## Strain along [001] under uniaxial stress required for a given volume per atom of Ba2MnHgO4 (P4/mmm)

Question: at which strain along [001] under uniaxial stress does the volume per atom of Ba2MnHgO4 (P4/mmm) reach 19.75 Å³, within 0.02 Å³? Calculations with PET-OMat-S in UPET 0.3.1 are used to answer it. Runs are possible only at the following settings: -0.8, 0, +0.8 and +1.6 %.

Run 1 is made at 0 %. Result: 19.61 Å³.

So far the result is too low. It is known that stretching a crystal usually gives it more volume. The next setting is therefore +0.8 %, and it yields 19.74 Å³. The result matches 19.75 Å³ within the tolerance. The search ends here.